Search over biaxial strain in the (001) plane for a prescribed mean nearest-neighbour distance of CdSiGeSnO7 (P1)

This section describes a search for the biaxial strain in the (001) plane at which the calculated mean nearest-neighbour distance of CdSiGeSnO7 (P1) equals 1.764 Å within 0.001 Å. All runs used PBE as implemented in VASP. Runs are available at -2, -1, 0, +1 and +2 % and at no other settings.

The first run, at 0 %, gives 1.775 Å. The value obtained so far is too high. Since stretching a crystal usually moves its atoms apart, the next run was made at -2 %, which gives 1.764 Å. This meets the target within the tolerance, and the search is therefore complete.